Which of 12 films that contain hafnium has an ionisation energy of 5.109 eV, to within 0.200 eV? We calculate the ionisation energy one candidate at a time with r2SCAN in the unnamed plane-wave code. The band gap of each candidate is known from previous calculations and is given in the table.

| candidate | crystal structure | film | band gap (eV) |
|---|---|---|---|
| Hf2Ti2SeO7(100) | – | 12 Å, Se at the surface | 1.5 |
| ZrHf3O8(100) | Cmmm | 6.8 Å | 4.6 |
| Hf2CN4(11-20) | P-3m1 | 3.5 Å | 1.9 |
| HfNbO4(010) | Pmmn | 7.2 Å | 0.2 |
| HfTiO4(001) | P2/c | 10.3 Å | 2.6 |
| HfO2(100) | P2_1/c | 15.1 Å | 4.2 |
| HfGeO4(100) | Cmmm | 6.6 Å | 2.3 |
| Sr2HfSnO6(100) | I4/m | 8.7 Å | 3.1 |
| HfSe2(001) | P2_1/c | 13.2 Å | 1.3 |
| HfSiC2(11-20) | R3m | 9.8 Å | 1.0 |
| Hf2N2O(100) | C2/m | 17.8 Å | 2.4 |
| La2MgHfO6(11-20) | R-3 | 8.6 Å | 4.1 |

Among films that contain hafnium, a larger band gap has in earlier results mostly gone with a higher ionisation energy, and we use this to pick the next candidate.

First we calculate Sr2HfSnO6(100) and obtain 6.227 eV. This is too high, so we go to a crystal with a smaller band gap: Hf2CN4(11-20), whose band gap is 1.9 eV. It gives 4.979 eV. This crystal meets the target of 5.109 eV, so the search stops after two runs.